**Selection of a crystal with a given density of states near the Fermi level from crystals that contain rhenium**

The question is which of 12 crystals that contain rhenium has a density of states near the Fermi level equal to 0.686 states/eV per atom to within 0.030 states/eV per atom. Candidates are calculated one after another with PBEsol, using CP2K 2026.2. Structures used in these calculations had been relaxed with r2SCAN. For guidance, the previously known mean atomic mass of each candidate is listed.

| candidate | structure | mean atomic mass (u) |
|---|---|---|
| V3Re7 | P3m1 | 145.63 |
| GaRe3 | Pm-3n | 157.09 |
| Ta3Re7 | P3m1 | 184.63 |
| Re3B | Cmcm | 142.36 |
| CrReO6 | P4/mmm | 41.77 |
| TaReW | Amm2 | 183.67 |
| Y2Re4SiGeC2 | Amm2 | 104.74 |
| Ta2ReMoP4 | P3m1 | 95.99 |
| Re2SiGe | P2_1 | 118.28 |
| RuRe3 | Imm2 | 164.93 |
| Re7W3 | P3m1 | 185.50 |
| Cr3Re7 | P3m1 | 145.95 |

In earlier results for crystals that contain rhenium, crystals with a higher mean atomic mass mostly also had a higher density of states near the Fermi level, and this is used to direct the search.

1. Candidate 1: Y2Re4SiGeC2. Calculated density of states near the Fermi level: 0.483 states/eV per atom.
2. Since the value falls short of the target, the search moves to a higher mean atomic mass. Re3B, at 142.36 u, gives 0.564 states/eV per atom.
3. The value is too low. RuRe3, with its higher mean atomic mass of 164.93 u, is calculated next and yields 0.694 states/eV per atom.

The value lies within the tolerance around the target of 0.686 states/eV per atom, so this crystal is the one sought.